**A prescribed volume per atom for In3Sb2As (Cmc2_1) and the share of Sb replaced by P required to reach it**

The following question is considered: at which share of Sb replaced by P is a volume per atom of 25.58 Å³ obtained for In3Sb2As (Cmc2_1), within 0.20 Å³? It is answered by calculations with PBE in the unnamed code. The settings open to calculation are restricted to 0, 25, 50, 75 and 100 %.

The search is begun at 0 %, where 27.85 Å³ is obtained.

A value that is too high was obtained in the first run, which used the end point of the range of settings. The remaining settings all lie on one side of it, and 50 % is taken next. It gives 25.61 Å³.

With this result the target of 25.58 Å³ is reached within the tolerance, and the search is ended.